Which of 12 crystals of the CsCl type has an elastic constant C11 of 57.3 GPa within 9.0 GPa? To answer this, the elastic constant C11 was calculated candidate by candidate using MACE-MPA-0 in MACE.

Values of the mean nearest-neighbour distance from earlier calculations are collected below for all candidates.

| candidate | mean nearest-neighbour distance (Å) |
|---|---|
| YZn | 3.10 |
| RuGe | 2.62 |
| ZrRh | 2.86 |
| NiSi | 2.44 |
| LiMg | 2.98 |
| LiCu | 2.56 |
| LuHg | 3.16 |
| AlNi | 2.50 |
| LaHg | 3.40 |
| BeNi | 2.27 |
| ScPd | 2.87 |
| CoGe | 2.49 |

Within crystals of the CsCl type, earlier results link a larger mean nearest-neighbour distance to a lower elastic constant C11 in most cases. The candidates were chosen on this basis.

The search starts with BeNi, which gives 252.1 GPa. Since the value exceeds the target, ScPd was taken next because of its larger mean nearest-neighbour distance of 2.87 Å. The result is 132.6 GPa. Linear estimate: a mean nearest-neighbour distance of about 3.25 Å. Nearest remaining candidate: LuHg, with 3.16 Å. Result: 97.1 GPa. Too high. Moving to a larger mean nearest-neighbour distance, the next candidate is LaHg (3.40 Å), which yields 60.2 GPa. This crystal meets the criterion, and the search stops here.